A minimum optical phonon frequency of 47.5 cm⁻¹, to within 3.0 cm⁻¹, is sought among 13 crystals that contain arsenic. Each candidate in turn is calculated with MACE-MPA-0 in MACE. Earlier calculations provide the bulk modulus of every candidate, as listed in the following table.

| candidate | bulk modulus (GPa) |
|---|---|
| AlIn2As2P (Cm) | 66.43 |
| Al4As2PN (R3m) | 85.52 |
| AlGa2As2P (C2) | 78.17 |
| Li3Ag3AsP (P3m1) | 54.89 |
| Al3BiAsP (Imm2) | 66.29 |
| Ga3B2SbAs3N3 (P31m) | 71.44 |
| Nb2AsP (Imm2) | 196.92 |
| Al4As3P (Pc) | 87.76 |
| Al5GaAs3N3 (P3m1) | 105.87 |
| SrNbAsO6 (P312) | 93.14 |
| ScAsO4 (Cmmm) | 169.00 |
| Al3SbAsP (P3m1) | 72.17 |
| MgSiAs2 (R-3m) | 73.87 |

The choice is guided by earlier results for crystals that contain arsenic: within that group, those with a higher bulk modulus mostly show a higher minimum optical phonon frequency. The search starts with Al3BiAsP, which gives 67.3 cm⁻¹. This is too high, so the next candidate has a lower bulk modulus: Li3Ag3AsP, with 54.89 GPa. It gives 45.5 cm⁻¹. Being within the tolerance, this crystal satisfies the search, and no further candidates are examined.